### Tuning the mean nearest-neighbour distance of Al2In2AsP3 (R3m) through the biaxial strain in the (0001) plane

This section asks which biaxial strain in the (0001) plane gives Al2In2AsP3 (R3m) a mean nearest-neighbour distance of 2.4191 Å, within 0.0010 Å. Each run is a SevenNet-0 calculation in SevenNet 0.13.0. The calculations are limited to a fixed set of settings, namely -3.6, -2.4, -1.2 and 0 %.

The search begins at 0 %, with a result of 2.4427 Å. It is well established that stretching a crystal usually moves its atoms apart. With the current value too high, the sensible next choice is -2.4 %, and it yields 2.4276 Å.

From a linear estimate based on the last two runs, the target lies at about -3.8 %. Running at -3.6 %, the nearest available setting, yields 2.4197 Å. With the result inside the tolerance around the target of 2.4191 Å, the search is complete.